# Finding the biaxial strain in the (001) plane that gives Al4B3P7 (Cm) a set minimum direct gap

Find, with PBE in VASP, the biaxial strain in the (001) plane that gives Al4B3P7 (Cm) a minimum direct gap of 0.956 eV within 0.008 eV. The calculations can be run at -0.5, 0, +0.5 and +1 % and at no other setting.

At 0 %: 0.904 eV. The value falls short of the target. A second run at +0.5 %, to find the direction, gives 0.955 eV. The result is close enough to 0.956 eV, so the search is complete after two runs.